Calculations with r2SCAN in the unnamed code are used to find at which share of Ge replaced by Si the transverse speed of sound of ZnGeP2 (P-4m2) equals 4.14 km/s, within 0.03 km/s. Calculations are available only at 0, 33.3, 66.7 and 100 %.

A first run at 66.7 % yields 3.95 km/s. As the value falls short of the target and the direction is not yet known, the next run is at 33.3 %. It gives 3.78 km/s. The last step went the wrong way, so the next run is at 100 %, on the other side. It gives 4.15 km/s. The result is within the tolerance, and with that the search is complete after three runs. An interpolation between runs places exactly 4.14 km/s at about 98.3 %.